# Selecting among crystals that contain mercury by their minimum direct gaps

Using VASP at the HSE06+D3(BJ) level, I search 13 crystals that contain mercury for a minimum direct gap of 1.45 eV, with a tolerance of 0.10 eV, calculating one candidate at a time. For the crystal structures, I relied on a prior relaxation performed with PBE. The following table lists the mean atomic mass of all candidates, which is known beforehand.

```
candidate           structure  mean atomic mass (u)
Be2CdHgS4                P3m1                  57.4
CdHgTeSe                  R3m                 129.9
BaHgPbSe3                 P-6                 130.3
Mg3ZnHg2Se6              P3m1                  84.4
CdHgC2O6                  R-3                  43.3
Be2CdHgSe4               P3m1                  80.9
Be2CdHgTe4               P3m1                 105.2
ZnCdHgSe3                P3m1                 102.5
CsHgF3       cubic perovskite                  78.1
Zn3HgTe2Se2              P3m1                 101.2
Hg5PbSe6                 P3m1                 140.3
Mg3ZnHg2S6               P3m1                  61.0
Cd4Hg2Se5S               P3m1                 106.5
```

For crystals that contain mercury, earlier results indicate that the minimum direct gap is mostly smaller where the mean atomic mass is higher. This guides my choice.

1. The first candidate is Cd4Hg2Se5S, for which I obtain 0.72 eV.
2. Since the value is too low, the next candidate should have a lower mean atomic mass. I take Mg3ZnHg2Se6 (84.4 u), which yields 1.32 eV.
3. Following a straight line through the last two results, the target should lie near a mean atomic mass of 79.6 u. The closest remaining candidate, Be2CdHgSe4 at 80.9 u, gives 1.50 eV.

This crystal is the one sought, as its value is close enough to 1.45 eV to meet the tolerance.